**Looking for the share of Ti replaced by Hf that gives Ti2SiGe (Pmmm) the wanted lattice parameter a**

Task: tune the share of Ti replaced by Hf until Ti2SiGe (Pmmm) has a lattice parameter a of 3.76 Å, within 0.01 Å. All runs are PBEsol in GPAW. The available settings are limited to 0, 25, 50, 75 and 100 %, and the answer must be sought among these.

The first run, at 75 %, gives 3.82 Å.
That is too high, and one run doesn't show which way to go, so we tried 50 % next. It gives 3.75 Å.
That is within the tolerance, so the search stops here after two runs.
If we interpolate between the runs, the exact value of 3.76 Å falls at about 53.6 %.